## Locating a given density among crystals of space group Cmmm

Among 10 crystals of space group Cmmm, a crystal with a density of 7.6 g/cm³, to within 0.1 g/cm³, was sought. Candidates were calculated one after another with PBEsol, using GPAW.

For all candidates, the mean atomic mass was available beforehand. The values are listed below.

| candidate | mean atomic mass (u) |
|---|---|
| ZrFeH2 | 37.27 |
| Zr3SiO8 | 35.81 |
| Mn2InB2 | 49.26 |
| BaCd2S3 | 76.39 |
| ZrTi2Si2Ge | 52.63 |
| NbWSe4 | 98.77 |
| Al7Cu | 31.55 |
| TiMo3 | 83.93 |
| ScZrNi4Si4 | 48.33 |
| MoTe2O9 | 41.26 |

Earlier work on crystals of space group Cmmm had shown a general tendency for a higher mean atomic mass to accompany a higher density, and the search followed this tendency.

For BaCd2S3, the first candidate, the calculated density was 4.7 g/cm³. To raise the result, a candidate with a higher mean atomic mass was selected, namely NbWSe4 (98.77 u). It gave 7.6 g/cm³. This crystal matched the target of 7.6 g/cm³, and the search ended after two runs.